Which biaxial strain in the (010) plane gives WMo3Se8 (Pmm2) the strain normal to the plane we want?

In this exercise, we look for the biaxial strain in the (010) plane at which WMo3Se8 (Pmm2) has a strain normal to the plane of 0.7 %, to within 0.1 %. The calculations use CHGNet 0.3.0+D3(BJ) in the chgnet package. In this exercise, calculations are limited to -1.5, -0.75, +0.75 and +1.5 %.

The first run, at +1.5 %, gives −1.2 %. At this point the result is too low, and a crystal that is stretched in a plane usually gets thinner across it. The search therefore continues with +0.75 %, which yields −0.6 %. Drawing a straight line through the last two results, we expect the target at about −0.87 %. We run at the closest available setting, −0.75 %, and get 0.7 %. That is close enough to the target of 0.7 %, and we stop after three runs.

The table below lists all the runs described above, in the order in which they were made.

<table>
<tr><th>strain (%)</th><th>normal strain (%)</th></tr>
<tr><td>1.5</td><td>−1.2</td></tr>
<tr><td>0.75</td><td>−0.6</td></tr>
<tr><td>−0.75</td><td>0.7</td></tr>
</table>